### Search over biaxial strain in the (0001) plane for a set effective hole mass of GaInSe2 (P3m1)

The effective hole mass of GaInSe2 (P3m1) should come to 0.269 mₑ (tolerance 0.005 mₑ). The biaxial strain in the (0001) plane is varied, and each setting is calculated with GLLB-SC in GPAW. The crystal structures were relaxed beforehand with r2SCAN+D3(BJ). Calculations are limited to -0.75, 0, +0.75 and +1.5 %.

Starting at 0 %, the calculation gives 0.301 mₑ. Too high so far, and one run does not show which way to go. A second run at -0.75 % gives 0.336 mₑ. Drawing a straight line through the two latest results points to roughly +0.69 %. At +0.75 %, the nearest setting, the value is 0.271 mₑ. Result accepted: +0.75 % gives 0.271 mₑ, close enough to 0.269 mₑ, after three runs.